Which of 13 crystals with the spinel structure has a volume per atom of 10.7 Å³, within 0.4 Å³? We calculate the volume per atom one candidate at a time with PBEsol in Quantum ESPRESSO.

We list the known mean atomic mass for each candidate here.

```json
[
  {"candidate": "ZnIn2O4", "mean atomic mass (u)": 51.3},
  {"candidate": "ZrSi2N4", "mean atomic mass (u)": 29.1},
  {"candidate": "Mg2TiO4", "mean atomic mass (u)": 22.9},
  {"candidate": "ZnCr2S4", "mean atomic mass (u)": 42.5},
  {"candidate": "LiV2O4", "mean atomic mass (u)": 24.7},
  {"candidate": "CrNi2S4", "mean atomic mass (u)": 42.5},
  {"candidate": "LiAg2F4", "mean atomic mass (u)": 42.7},
  {"candidate": "Al2CuO4", "mean atomic mass (u)": 25.9},
  {"candidate": "ZnGa2O4", "mean atomic mass (u)": 38.4},
  {"candidate": "Mg2SiS4", "mean atomic mass (u)": 29.3},
  {"candidate": "ZnAl2Se4", "mean atomic mass (u)": 62.2},
  {"candidate": "ZnAl2O4", "mean atomic mass (u)": 26.2},
  {"candidate": "ZnAl2S4", "mean atomic mass (u)": 35.4}
]
```

For crystals with the spinel structure, earlier results suggest that the volume per atom is mostly larger where the mean atomic mass is higher, and the search follows this trend.

The first candidate is ZnAl2Se4, with a volume per atom of 21.0 Å³.

The result is above the target. Next is Mg2SiS4, with a lower mean atomic mass of 29.3 u, giving 18.6 Å³.

To bring the value down, the search moves to a lower mean atomic mass and takes Mg2TiO4 (22.9 u), which gives 10.5 Å³.

This crystal is the one we were looking for, and the search ends here after three runs.